Among crystals that contain zinc: which crystal has the transverse speed of sound we need

Here we search 11 crystals that contain zinc for a transverse speed of sound of 3.1 km/s. The tolerance is 0.1 km/s. We calculate one candidate after the other with PET-OMAD-S in UPET.

The table below gives the known mean atomic mass of each candidate.

| candidate | mean atomic mass (u) |
|---|---|
| SrZn2P2 (P-3m1) | 56.1 |
| Zn3Cd5Te8 (Cm) | 111.2 |
| MgZn3Se4 (Cc) | 67.0 |
| MgZn2Te3 (P3m1) | 89.6 |
| Zn3Cu2Au7 (P-62m) | 141.8 |
| Ti2Zn5Rh (I4/mmm) | 65.7 |
| Mg3Zn2HgSe2S4 (Cm) | 57.5 |
| YZn5 (P6/mmm) | 69.3 |
| ZnWSe4 (Cc) | 94.2 |
| Ba2ZnTeO6 (Fm-3m) | 56.4 |
| TiZnCdSe4 (I-4) | 77.4 |

We can lean on earlier results for crystals that contain zinc. In those, crystals with a higher mean atomic mass mostly had a lower transverse speed of sound. The choice follows this trend.

Our first calculation is for Ti2Zn5Rh. It gives 2.3 km/s.

We are below the target. So we look for a lower mean atomic mass. SrZn2P2, at 56.1 u, gives 3.1 km/s.

So the search ends here, after two runs. This is the crystal we wanted.